# Locating the biaxial strain in the (001) plane at which AlGaIn2O6 (Cm) reaches a target band gap

Calculations with LDA in CP2K 2026.2 determine the biaxial strain in the (001) plane at which AlGaIn2O6 (Cm) has a band gap of 1.371 eV, to within 0.005 eV. All crystal structures come from a prior relaxation with r2SCAN. Runs are available only at -2, -1, 0, +1 and +2 %.

Run 1 at 0 % yields 1.343 eV. Since the value is too low and a single run gives no direction, the next run is at -1 %. Result: 1.371 eV. The target is 1.371 eV, and this result is within tolerance. The search ends after two runs.